For BaCdAs2O7 (P-1), we search for the biaxial strain in the (001) plane that gives a volume per atom of 14.89 Å³, with a tolerance of 0.04 Å³. The calculations use PBEsol in VASP. You can pick from -1.5, 0, +1.5 and +3 %, and no other settings are possible for the runs.

At 0 %, our first calculation gives 14.67 Å³. The result so far is too low. Since stretching a crystal usually gives it more volume, the next run uses +1.5 %, which gives 14.91 Å³. This is within the tolerance of the target, so the search stops here. Between the runs, an interpolation puts exactly 14.89 Å³ at roughly +1.38 %.